The target was a band gap of 0.61 eV for Na2Bi2SeS3 (Imm2), within 0.01 eV, reached by varying the strain along [010] under uniaxial stress. The calculations used PBE in GPAW. Runs were possible only at -3.6, -2.4, -1.2 and 0 %.

At 0 %, the first run gave 0.75 eV.

An initial value above the target, obtained at the limit of the range, left settings on only one side to try. Next was −2.4 %: 0.61 eV.

The result fell inside the tolerance, so no further runs were made. The search took two runs.